The aim is the biaxial strain in the (0001) plane that brings the density of LiHF2 (R-3m) to 2.202 g/cm³ within 0.008 g/cm³. The calculations use PBE+D3(BJ) in Quantum ESPRESSO 7.5. Calculations are available only at -2, -1, 0, +1 and +2 %.

At +2 %, the first calculation yields 2.161 g/cm³.
The value so far is too low. Since stretching a crystal usually lowers its density, the next run used +1 %, which gave 2.198 g/cm³.
The value of 2.198 g/cm³ at +1 % meets the target. In total, two runs were needed.